This memo sets out a search for the strain along [111] under uniaxial stress giving Si3SnC4 (P-43m) a mean nearest-neighbour distance of 1.9283 Å within 0.0006 Å, using LDA calculations in the unnamed code. Runs are limited to -1.6, -0.8, 0, +0.8 and +1.6 %, and no intermediate settings are available.

Starting at 0 %, the value obtained is 1.9252 Å.

With the current result too low, the search moves to +0.8 %, because stretching a crystal usually moves its atoms apart. The new value is 1.9266 Å.

A straight line through the last two runs suggests +1.77 %. The nearest setting that can be used is +1.6 %, giving 1.9280 Å.

The result is within tolerance of the target of 1.9283 Å, and the search closes here.